Which biaxial strain in the (11-20) plane gives Al3InO6 (R3) a band gap of 3.59 eV, within 0.02 eV? Runs with PBE+D3(BJ) in SIESTA settle this. Before these calculations, the structures were relaxed with PBEsol. We may carry out runs at -1.5, 0, +1.5 and +3 % and at no intermediate or additional settings.

Run 1 at 0 %: 3.73 eV.

The value is above the target. With a single run the direction is unknown, so we try +1.5 %, which gives 3.58 eV.

The result agrees with the target of 3.59 eV within the tolerance, so no further runs are needed.

Interpolation between the runs puts the exact value of 3.59 eV at about +1.40 %.